Identifying, among crystals of space group P6/mmm, a crystal of given formation energy

Among 10 crystals of space group P6/mmm, one with a formation energy of -0.27 eV/atom to within 0.04 eV/atom is sought. Candidates are calculated one after another, using HSE06 in the unnamed code.

The table below lists the volume per atom of each candidate, taken from earlier calculations.

\begin{tabular}{lr}
\hline
candidate & volume per atom (Å³) \\
\hline
Al3Mo4 & 14.7 \\
IrSn & 19.6 \\
SrGa2Ir3 & 17.7 \\
Cu2W & 13.0 \\
Nb4Al3 & 16.6 \\
Ta4Al3 & 16.5 \\
Cu2Mo & 12.9 \\
SrGa2Au3 & 20.8 \\
TiCu2 & 13.2 \\
TaCu2 & 13.7 \\
\hline
\end{tabular}

Among crystals of space group P6/mmm, a larger volume per atom has in earlier results mostly gone with a lower formation energy, and the choice is made accordingly.

The first calculation, for Cu2W, gives 0.54 eV/atom. The result is too high. The next candidate therefore has a larger volume per atom: IrSn, at 19.6 Å³, which gives -0.30 eV/atom. This meets the target within the tolerance, and the crystal sought is thus identified.